Target: a minimum direct gap of 1.22 eV for WMoSe4 (P-6m2), within 0.02 eV. The biaxial strain in the (0001) plane is varied, and each run is calculated with LDA in GPAW 26.7.0. Only the settings -1.6, -0.8, 0, +0.8 and +1.6 % are accessible to the calculations.

A first run at 0 % gives 1.39 eV. This is too high, and one run does not show which way to go. A second run at +0.8 % gives 1.31 eV. A linear estimate from the last two runs gives about +1.70 %. The closest setting available is +1.6 %, which yields 1.23 eV. The result is within tolerance, which ends the search after three runs.